## Density of states near the Fermi level among films that contain vanadium

Problem: which of 9 films that contain vanadium has a density of states near the Fermi level of 1.15 states/eV per atom, to within 0.04 states/eV per atom? We calculate the density of states near the Fermi level with PBE in SIESTA 5.4.2, one candidate at a time. The mean nearest-neighbour distance of every candidate is already known from previous calculations. The values are collected here:

| candidate | crystal structure | film | mean nearest-neighbour distance (Å) |
|---|---|---|---|
| VPt2(010) | Immm | 9.5 Å | 2.6563 |
| TaVN2(100) | Imm2 | 5.7 Å | 2.0363 |
| VNi2(001) | Immm | 7.5 Å | 2.4876 |
| VSi2(0001) | P6_422 | 6.3 Å | 2.5017 |
| VO2(001) | P4_2/mnm | 4.3 Å | 1.8137 |
| VNiF(11-20) | R3m | 3.9 Å | 2.1248 |
| VPt3(100) | I4/mmm | 5.8 Å | 2.7024 |
| V2ZnAl(110) | P4/mmm | 9.1 Å | 2.5790 |
| V2SO3(100) | – | 9 Å, S at the surface | 1.9221 |

Among films that contain vanadium, a larger mean nearest-neighbour distance has so far mostly gone with a higher density of states near the Fermi level. This guides the choice of the next candidate.

1. The first candidate is VSi2(0001), and its density of states near the Fermi level comes out as 1.09 states/eV per atom.
2. With the value too low, the next choice is V2ZnAl(110), which has a larger mean nearest-neighbour distance of 2.5790 Å and gives 0.79 states/eV per atom.
3. Here the trend breaks down: V2ZnAl(110) ends up further from the target. We keep in mind that the mean nearest-neighbour distance is only a rough guide and continue. As the value falls short of the target, the next candidate is chosen with a larger mean nearest-neighbour distance. This is VPt3(100) (2.7024 Å), which yields 1.17 states/eV per atom.

After three runs, VPt3(100) gives 1.17 states/eV per atom and meets the target, so we stop.